Which of 12 films with (10-10) faces has an ionisation energy of 6.597 eV, within 0.070 eV, is settled here by calculating the candidates one after another with HSE06@PBE in GPAW. Structural relaxation had already been done with r2SCAN, and the calculations use those structures. Values of the band gap, known from earlier calculations, are collected below for all candidates.

```
candidate,crystal structure,film,band gap (eV)
AlN(10-10),wurtzite,13.6 Å,4.0
YAuO2(10-10),P6_3/mmc,6.1 Å,3.8
SiO2(10-10),R32,4.6 Å,5.7
NaLaTe2(10-10),R-3m,5.3 Å,1.7
Cd2SeS(10-10),P6_3mc,7.3 Å,1.9
InP(10-10),wurtzite,10.8 Å,1.6
Cd3TeSe2(10-10),P6_3mc,3.8 Å,2.2
SiC(10-10),wurtzite,"8.0 Å, H-capped",4.0
AlInO3(10-10),P6_3/mmc,5.7 Å,3.2
KAgBr2(10-10),P-3m1,11.0 Å,3.4
CdPbSeS(10-10),P6_3mc,7.1 Å,2.3
CdS(10-10),wurtzite,10.7 Å,2.3
```

As earlier results for films with (10-10) faces show, those with a larger band gap tend to have a higher ionisation energy, which serves as a guide in choosing candidates.

For CdPbSeS(10-10), the first candidate, the ionisation energy comes out as 5.790 eV.

Since the value is too low, a crystal with a larger band gap is chosen next. This is KAgBr2(10-10), with 3.4 eV, and it gives 6.410 eV.

Linear estimation from the last two results gives a band gap of about 3.7 eV. Of the remaining crystals, YAuO2(10-10), at 3.8 eV, lies nearest, and it yields 6.137 eV.

Against the rule of thumb, YAuO2(10-10) lands further from the target, which shows that band gap alone does not decide the outcome. The search goes on. To bring the value up, the next candidate is AlN(10-10), whose band gap is larger at 4.0 eV. The result is 6.548 eV.

With this result inside the tolerance, the search among crystals ends after four runs.